We want to find the thickness of a film with (11-20) faces at which the electron affinity of AlBN2 (P3m1) reaches 2.28 eV, within 0.02 eV. To answer this, we run calculations with LAK in VASP 6.6.1. The calculations use crystal structures that we relax beforehand with PBEsol. For this question, the available settings are 4.3, 5.7, 7.1 and 8.6 Å, and we cannot compute any values in between.

We start at 4.3 Å and obtain 2.76 eV. I start at one end of the range, and the result is too high. This leaves settings on one side only. With 5.7 Å, the value becomes 2.54 eV. We keep the direction of the last step and go further, to 7.1 Å, where we get 2.33 eV. The last change helps but falls short, so the next run goes further, to 8.6 Å. It yields 2.27 eV. This lies within the tolerance of the target, so the search ends after four runs.

To keep track of the steps, the table below sets out every run in the order in which it happens.

```
thickness (Å)	electron affinity (eV)
4.3	2.76
5.7	2.54
7.1	2.33
8.6	2.27
```